### Setting the mean nearest-neighbour distance of SiC (zinc blende) by biaxial strain in the (111) plane

This search finds the biaxial strain in the (111) plane that gives SiC (zinc blende) a mean nearest-neighbour distance of 1.9010 Å, within 0.0003 Å. Each run is a MACE-MPA-0 calculation in MACE. No setting other than -0.5, 0, +0.5 and +1 % can be run.

The search starts at 0 %, which gives 1.8994 Å.

The value so far is too low. Since stretching a crystal usually moves its atoms apart, the next run uses +1 %, which gives 1.9009 Å.

The result lies close enough to 1.9010 Å, within the tolerance, and the search is complete.